The question here was which of the 9 crystals of space group R3m reaches a density of states near the Fermi level of 0.49 states/eV per atom to within 0.03 states/eV per atom. I used BLYP in SIESTA and calculated the candidates one after the other. All structures were taken from an earlier relaxation with PBE.

The table below lists the mean atomic mass of each candidate, which was already known.

| candidate | mean atomic mass (u) |
|---|---|
| CaZrPN | 44.1 |
| TaNb2MoC3 | 71.2 |
| HfTaNb2C3 | 83.0 |
| B4AsPN2 | 22.1 |
| Fe2CoPd | 69.3 |
| TaNb2VC3 | 64.8 |
| TiTaNb2C3 | 64.4 |
| Zn4CuO5 | 40.5 |
| Fe2CoPt | 91.4 |

Since earlier results for crystals of space group R3m show that a higher mean atomic mass mostly means a higher density of states near the Fermi level, I used the mean atomic mass to decide where to look next.

I began the search with B4AsPN2 and obtained 0.04 states/eV per atom. The value was too low. I therefore picked TiTaNb2C3, with a higher mean atomic mass of 64.4 u, and got 0.51 states/eV per atom. The calculation for TiTaNb2C3 gave 0.51 states/eV per atom, which is close enough to 0.49 states/eV per atom. In total I needed two runs.